# Searching crystals that contain lutetium for a crystal with a target band gap

Among 12 crystals that contain lutetium, I searched for one whose band gap is 2.220 eV to within 0.200 eV. Each candidate was calculated separately with HSE06 in VASP. Structural relaxation was done separately, with r2SCAN, before these runs. Known mean atomic mass of the candidates:

| candidate | mean atomic mass (u) |
|---|---|
| LuScB2O6 (R-3) | 33.75 |
| LuScSi2O7 (C2/c) | 35.28 |
| LuScTi2O7 (C2) | 38.88 |
| Lu2H2C (I-4m2) | 72.79 |
| LuVO4 (I4_1/a) | 48.32 |
| LuNbPb2O6 (P4/mmm) | 77.83 |
| LaLu4Sc3S12 (Pm) | 67.92 |
| La4LuSc3O12 (P-1) | 52.87 |
| Ba2LuSbO6 (Fm-3m) | 66.74 |
| NaLi2Lu3Rh3Sb3 (Imm2) | 102.98 |
| LuYSc2Ta4O16 (C2) | 55.57 |
| La3Lu4ScS12 (Pm) | 77.31 |

To choose among the candidates, I rely on earlier results for crystals that contain lutetium, which show that those with a higher mean atomic mass mostly have a smaller band gap.

I started with NaLi2Lu3Rh3Sb3 and obtained 0.815 eV. The result is below the target. Next came LuNbPb2O6, with a lower mean atomic mass of 77.83 u, which gave 2.243 eV. That matches the target of 2.220 eV within the tolerance, so this is the crystal I was after.